## Which of the crystals that contain indium has the maximum zone-centre phonon frequency without LO shift we want

Which of these 16 crystals that contain indium has a maximum zone-centre phonon frequency without LO shift of 93 cm⁻¹, within 20 cm⁻¹? We find out by running SevenNet-l3i5 in SevenNet 0.13.0 on one candidate at a time. The mean atomic mass is known for each crystal, and we list it below:

| candidate | mean atomic mass (u) |
|---|---|
| Ti3InO6 (R3) | 35.4 |
| ScInN2 (P4/mmm) | 46.9 |
| GaInAs2 (P-4m2) | 83.6 |
| In2O3 (R-3c) | 55.5 |
| In2AuSb3 (P-3m1) | 132.0 |
| AlInCuO4 (R3m) | 38.5 |
| InTlSeS (R3m) | 107.6 |
| In4Ag (I4/mmm) | 113.4 |
| Lu3In2P5 (C2/m) | 90.9 |
| Al4InN5 (R-3m) | 29.3 |
| YSc3AlInP6 (Pmm2) | 46.0 |
| GaInAsP (R3m) | 72.6 |
| LaInAu2O4 (C2/m) | 89.0 |
| In2NiCu2Ag3 (R3m) | 92.4 |
| ScAl2InO6 (Imm2) | 31.0 |
| In2CdGeO6 (R3) | 51.1 |

We lean on a trend from earlier results. In crystals that contain indium, the ones with a higher mean atomic mass mostly show a lower maximum zone-centre phonon frequency without LO shift, and that tells us where to look.

1. The first candidate is ScInN2, which gives 472 cm⁻¹.
2. The result is above the target, so we go for a higher mean atomic mass. With In2NiCu2Ag3, at 92.4 u, we get 192 cm⁻¹.
3. A straight line through the last two results aims at a mean atomic mass near 108.5 u. So we run InTlSeS, whose mean atomic mass of 107.6 u is the closest left, and get 211 cm⁻¹.
4. The rule of thumb fails for InTlSeS, whose result moves away from the target. We note that mean atomic mass isn't all that counts and keep going. Since we're above the target, we try In2AuSb3, with its higher mean atomic mass of 132.0 u. It gives 104 cm⁻¹.

That is the one we want, so we stop the search after four runs.